# Finding the pressure that gave PbClF (P4/nmm) a set density

Goal: a density of 7.36 g/cm³ (within 0.02 g/cm³) for PbClF (P4/nmm), to be reached by adjusting the pressure. All runs used r2SCAN in GPAW. Only the settings 0, 1, 2 and 4 GPa were available for runs.

The first run, at 0 GPa, gave 7.11 g/cm³.

So far the result was too low. It is known that pressure raises the density. On that basis 2 GPa was chosen next. It gave 7.36 g/cm³. That met the target within the tolerance. The search was closed after two runs.